Among 10 crystals that contain arsenic, we look for one whose minimum direct gap comes to 0.82 eV, allowing 0.04 eV either way. We calculate the minimum direct gap with PBE in GPAW 26.7.0, one crystal at a time.

For each candidate, the mean nearest-neighbour distance is already known from earlier calculations. The table that follows lists them.

```
candidate   structure  mean nearest-neighbour distance (Å)
B3SbAs2          P3m1                               2.1072
In5AsP4           I-4                               2.5843
SrNbAsO6         P312                               1.9670
CsSr2AsCl2      P-6m2                               3.2353
Al2Ga2AsP3       Fmm2                               2.4007
Al3Sb2As         Imm2                               2.5598
Sn3As4          P-43m                               2.6825
NbTl6AsSe8      P-43m                               2.7239
NbGeAsO6         P312                               1.9472
Al2GaSbAs2      I-4m2                               2.5350
```

Earlier calculations on crystals that contain arsenic show a trend that guides our choice: crystals of this kind with a larger mean nearest-neighbour distance mostly have a smaller minimum direct gap.

Our first choice is Al2Ga2AsP3, and the calculation gives 1.58 eV. To bring the value down, a crystal with a larger mean nearest-neighbour distance is needed. NbTl6AsSe8, with a mean nearest-neighbour distance of 2.7239 Å, gives 1.13 eV. The result is above the target. Moving to a larger mean nearest-neighbour distance leads to CsSr2AsCl2, whose mean nearest-neighbour distance is 3.2353 Å. The calculation gives 0.50 eV. Here the search stops without a result. If we follow the rule that guided it and look at the values gathered so far, the mean nearest-neighbour distance we are after should be between 2.7239 Å and 3.2353 Å. No untried candidate sits inside those bounds. Of all the crystals we computed in three runs, NbTl6AsSe8 came closest, with a value of 1.13 eV.